The aim is to find, among 11 crystals that contain indium, one with an effective electron mass of 0.367 mₑ, to within 0.010 mₑ. Candidates are calculated one after another with PBE, using CP2K. Before these calculations, the structures had been relaxed with PBEsol.

The table below collects the minimum direct gap for every candidate, as found in earlier calculations.

\begin{tabular}{lrr}
\hline
candidate & structure & minimum direct gap (eV) \\
\hline
Al2In3As5 & Imm2 & 0.46 \\
Al4GaInSb6 & P3m1 & 0.32 \\
Sc3InN4 & C2/m & 1.44 \\
In2Si2O7 & C2/m & 2.99 \\
SrAlInO4 & R3m & 2.21 \\
In6TeO12 & R-3 & 1.14 \\
Al2In3SbAs4 & Cm & 0.36 \\
Sc5InN6 & P-3m1 & 1.27 \\
AlGa2InO6 & P-3m1 & 2.26 \\
YScInN3 & Imm2 & 1.52 \\
ScInCu2O4 & P312 & 1.22 \\
\hline
\end{tabular}

Earlier results for crystals that contain indium show that those with a larger minimum direct gap mostly have a larger effective electron mass. This guides the choice of the next candidate. The search begins with YScInN3, whose effective electron mass is 0.388 mₑ. That is above the target, so the next candidate has a smaller minimum direct gap: Sc3InN4, at 1.44 eV. It gives 0.368 mₑ. Since this lies within the tolerance, the search ends with this crystal.